The task is to find which of 10 crystals of space group P-3m1 has a maximum zone-centre phonon frequency without LO shift of 625.74 cm⁻¹, within 20.00 cm⁻¹. For this, the maximum zone-centre phonon frequency without LO shift of one candidate after another is calculated with PET-OMat-S, using UPET 0.3.1.

For each candidate, the bulk modulus has been calculated before. The values are as follows.

```
candidate     bulk modulus (GPa)
MnCrP2                       153
Hf3Ti3Al6C10                 196
TiAlMoC                      157
Nb2N3                        296
MoTe2O9                      173
CaAl2C2                      120
Hf2CrN3                      248
VFe2N3                       173
NiCu2Ag                      136
Al6Co3AgIr2                  167
```

From earlier results it is known that, for crystals of space group P-3m1, the maximum zone-centre phonon frequency without LO shift is mostly higher when the bulk modulus is higher. This rule, which is limited to crystals of space group P-3m1, is followed here.

1. The first candidate is MnCrP2, for which a maximum zone-centre phonon frequency without LO shift of 402.59 cm⁻¹ is obtained.
2. The result lies below the target. For this reason Hf3Ti3Al6C10 is taken next, as its bulk modulus is higher (196 GPa). A value of 840.74 cm⁻¹ is obtained.
3. A lower bulk modulus should bring the value down, so TiAlMoC is chosen, with 157 GPa. Its result is 655.14 cm⁻¹.

Here a search is seen to end without a result. The guiding rule and the values obtained so far suggest that the wanted bulk modulus lies between 153 GPa and 157 GPa. However, no remaining candidate has a bulk modulus in this window, so no further run is made. The closest value, 655.14 cm⁻¹, belongs to TiAlMoC.